For CdS (rock salt), the question is what share of Cd replaced by Mg gives a density of 4.91 g/cm³, within 0.20 g/cm³. Runs at different settings were calculated in Quantum ESPRESSO with PBE. No settings other than 0, 25, 50, 75 and 100 % can be used in the calculations.

The search starts at 50 %, where the result is 4.27 g/cm³. The value is below the target. Since a single run does not show the direction, a second run at 100 % is needed, and it gives 2.62 g/cm³.

A linear estimate from the last two runs gives about 31 %. The next run is therefore made at 25 %, the nearest available setting, and gives 5.03 g/cm³. The result is within the tolerance, so the search is complete after three runs.